It was to be found which of 11 films that contain strontium reaches an ionisation energy of 3.710 eV, within 0.100 eV. For this, the candidates were calculated one at a time with PBEsol, using GPAW. The band gap of each candidate is known from earlier calculations and is listed below.

| candidate | crystal structure | film | band gap (eV) |
|---|---|---|---|
| Sr2Cl3F(010) | – | 13 Å, F at the surface | 5.0 |
| SrCuO2(001) | Cmcm | 3.9 Å | 0.4 |
| BaSr4O5(010) | Immm | 5.2 Å | 2.2 |
| Sr3H2F4(111) | – | 10 Å, H at the surface | 4.4 |
| SrH2(001) | Pnma | 7.2 Å | 2.9 |
| SrCl2(111) | fluorite | 12.0 Å | 5.2 |
| SrAlGaSe4(100) | P4/nbm | 3.8 Å | 2.5 |
| SrPbF4(001) | – | 8 Å, Sr at the surface | 4.4 |
| BaSrBiCl(110) | P4/mmm | 6.6 Å | 0.6 |
| SrCdSbF(100) | P4/nmm | 4.4 Å | 0.4 |
| Sr2MgWO6(100) | I4/m | 8.3 Å | 1.8 |

The candidates were chosen with the help of earlier results for films that contain strontium, in which a larger band gap mostly goes together with a higher ionisation energy.

1. The first candidate taken was Sr2MgWO6(100), and its ionisation energy came out as 5.413 eV.
2. To bring the result down, SrCdSbF(100) was taken next, as its band gap of 0.4 eV is smaller. It gave 3.650 eV.

The tolerance is met, so this is the crystal that was being looked for.